## Finding the biaxial strain in the (0001) plane that gives Co2Ir (P-3m1) a chosen volume per atom

For Co2Ir (P-3m1), a volume per atom of 12.27 Å³ is targeted, with a tolerance of 0.02 Å³. The biaxial strain in the (0001) plane is varied, and each setting is calculated with SevenNet-l3i5 in SevenNet 0.13.0. Each calculation must use one of the settings -0.8, 0, +0.8 and +1.6 %. Settings outside this list are not available.

The initial setting is 0 %. It gives 12.38 Å³.

The last result was too high. The correction follows from the fact that stretching a crystal usually gives it more volume. The next run was made at -0.8 %. This gave 12.27 Å³. With this result, the target of 12.27 Å³ is met within the tolerance. The search is complete.